Here the target is a formation energy of -0.9853 eV/atom for TaNbN (P31m), within 0.0200 eV/atom, and the quantity we vary is the share of N replaced by C. Calculations are done with PET-MAD-S 1.6 in UPET. Keep in mind that calculations are available only at 0, 33.3, 66.7 and 100 %, so the answer has to be one of these settings.

Starting at 33.3 %, we find -0.9382 eV/atom. Since the result lies above the target and a single run shows no trend, we add a run at 100 %. It gives -0.6587 eV/atom. The direction was wrong. On the other side, at 0 %, we find -1.0546 eV/atom. No setting meets the tolerance. The target of -0.9853 eV/atom lies between the results for 0 % and 33.3 %, which are neighbouring settings, but neither result is close enough. The closer of the two is 33.3 %, with -0.9382 eV/atom. A straight line between the two results reaches -0.9853 eV/atom at about 20 %.

All runs discussed so far are collected below in the order in which they were made.

```
share replaced (%),formation energy (eV/atom)
33.3,-0.9382
100,-0.6587
0,-1.0546
```